For MoSi2 (I4/mmm), the question is which pressure gives a maximum zone-centre phonon frequency without LO shift of 444.3 cm⁻¹ within 1.0 cm⁻¹. It is answered with PBEsol calculations, run in GPAW. Only the settings 0, 3, 6 and 12 GPa are available for runs.

The first run, at 0 GPa, gives 437.0 cm⁻¹. The first run used a setting at one end of the available range, and its result was too low. Only settings on one side of it remain, so the next run uses 3 GPa, which gives 444.7 cm⁻¹.

Since this falls within the tolerance, the search is complete after two runs. An interpolation between the runs places the exact value of 444.3 cm⁻¹ at about 2.84 GPa.